The aim is to find which of 15 crystals that contain phosphorus has a maximum atomic spin moment of 2.83 μB, to within 0.20 μB. The maximum atomic spin moment is calculated for one candidate at a time with PBE+U in VASP. Earlier calculations give the following values of volume per atom for the candidates.

\begin{tabular}{lrr}
\hline
candidate & structure & volume per atom (Å³) \\
\hline
MnCoP2O7 & C2 & 11.5 \\
EuGe2P2 & P4\_2mc & 23.7 \\
Eu5Pb2P6 & Pbam & 27.1 \\
VPO4 & Cmcm & 11.3 \\
EuMn4P12 & Im-3 & 14.9 \\
TlNiPO4 & C2/c & 15.2 \\
RbFeP3O9 & R3 & 16.7 \\
Mn2NiP2O8 & P2\_1/c & 12.2 \\
EuCo8P5 & Pmmn & 12.3 \\
Eu2LuNi2P3 & Cmcm & 19.1 \\
Eu2Rh6Ir6P7 & P-3 & 15.0 \\
Eu2Pd3P5 & Ibam & 18.1 \\
Eu2Ni12SiP6 & P-6 & 12.8 \\
TiMn3P4O16 & Pm & 12.5 \\
SrGd2Tl2P4 & Pnnm & 27.8 \\
\hline
\end{tabular}

Among crystals that contain phosphorus, a larger volume per atom has mostly gone with a larger maximum atomic spin moment in earlier results. This trend is used to choose which candidate to try. Starting with SrGd2Tl2P4 gives a maximum atomic spin moment of 6.87 μB. With the value above the target, a candidate with a smaller volume per atom is needed, and TlNiPO4 (15.2 Å³) gives 1.79 μB. A straight line through the two most recent results gives an estimated volume per atom of 17.8 Å³ for the target. Eu2Pd3P5, whose volume per atom of 18.1 Å³ is the nearest available, gives 6.70 μB. The result lies above the target. The next choice, RbFeP3O9, has a smaller volume per atom of 16.7 Å³ and gives 3.77 μB. The search ends without a match. Judging by the results so far and the rule used to guide the search, the sought crystal should have a volume per atom between 15.2 Å³ and 16.7 Å³, yet none of the untried candidates falls within that range. The closest result was that of RbFeP3O9, at 3.77 μB.